# Picking a crystal from films that contain zirconium to match a set density of states near the Fermi level

I search 10 films that contain zirconium for a density of states near the Fermi level of 0.680 states/eV per atom, allowing 0.030 states/eV per atom. One candidate at a time, I compute the density of states near the Fermi level with PBEsol in VASP. The table below shows the mean nearest-neighbour distance for every candidate, taken from earlier calculations.

```
candidate       crystal structure                     film  mean nearest-neighbour distance (Å)
ZrHf3CN(010)                 Amm2                   15.1 Å                                2.219
Zr2NbN3(10-10)              P-3m1                    8.3 Å                                2.117
ZrNi4As2(001)            P4_2/mnm                    9.3 Å                                2.374
ZrTi2N3(001)                 Immm                   13.8 Å                                2.097
Zr2AlPt(001)                    –   8 Å, Al at the surface                                2.730
Zr2Fe(101)                 I4/mcm                    4.2 Å                                2.427
Zr3TiZnPt(100)                  –  11 Å, Ti at the surface                                2.697
Zr4CN(010)                   Cmmm                   15.3 Å                                2.250
ZrAgAu(110)                     –  10 Å, Ag at the surface                                2.865
ZrVNi4(100)                  C2/m                    3.9 Å                                2.466
```

I choose using a trend from earlier results for films that contain zirconium: where the mean nearest-neighbour distance is larger, the density of states near the Fermi level is mostly higher as well.

First I calculate Zr2Fe(101): 1.246 states/eV per atom. The result is above the target. Next I try ZrTi2N3(001), whose mean nearest-neighbour distance is smaller (2.097 Å), and obtain 0.373 states/eV per atom. The straight line through the last two results crosses the target at a mean nearest-neighbour distance of about 2.213 Å. I therefore calculate ZrHf3CN(010) (2.219 Å), which gives 0.620 states/eV per atom. Linear estimate: a mean nearest-neighbour distance of about 2.249 Å. Among the remaining crystals Zr4CN(010) is closest, with 2.250 Å, and I find 0.693 states/eV per atom. The result for Zr4CN(010), 0.693 states/eV per atom, reaches the target of 0.680 states/eV per atom after four runs in total.